Finding the biaxial strain in the (0001) plane at which CaSb2O6 (P-31m) reaches the wanted c-axis lattice thermal conductivity at 300 K

At what biaxial strain in the (0001) plane does CaSb2O6 (P-31m) reach a c-axis lattice thermal conductivity at 300 K of 7.79 W/(m K), to within 0.10 W/(m K)? I run PET-OMat-S+D3(BJ) calculations in UPET 0.3.1 to answer that. The available runs cover -4.5, -3, -1.5 and 0 %, with nothing in between.

Starting at 0 %, I get a value of 5.68 W/(m K). A value below the target came from the very first run, which used an extreme setting. Only the settings on the opposite side are left, and −3 % is tried next, giving 6.95 W/(m K). A straight line through the last two runs reaches the target at about −5.0 %. The nearest setting available is −4.5 %, and it gives 7.82 W/(m K). That result is close enough to 7.79 W/(m K), and the search ends after three runs.